# A screen of crystals that contain zinc for a chosen volume per atom

We want to find which of 12 crystals that contain zinc has a volume per atom of 25.56 Å³, within 0.80 Å³. We calculate the volume per atom for one candidate at a time with PET-OMat-S in UPET. Each candidate comes with a known mean atomic mass, listed in the table below.

```
candidate	structure	mean atomic mass (u)
Ta2ZnPb	Pmmm	159
ZnHg3Te4	P-43m	147
ZnCdHgSe3	C222_1	103
ZnGeTe2	P4/mmm	98
ZnCd4Te4Se	R3m	110
ZnCu2Ge	Heusler	66
LiZn2	P6_3/mmc	46
ZnSnAs2	P-4m2	83
ZnGa4Ni	C2/m	67
K4MnZnTe4	I222	79
ZnCd2TeSe2	P-3m1	96
MgZnCd2F8	Immm	39
```

Among crystals that contain zinc, a higher mean atomic mass mostly goes with a larger volume per atom, according to earlier results. This guides which candidate I pick next.

The first candidate is ZnCd2TeSe2, and its volume per atom is 23.87 Å³. To raise the result, we look for a crystal with a higher mean atomic mass. ZnCdHgSe3, at 103 u, gives 27.97 Å³. Because the result is too high, we move to a lower mean atomic mass and choose ZnGeTe2 (98 u). Its result is 25.51 Å³. That is close enough to 25.56 Å³, and the search ends with this crystal.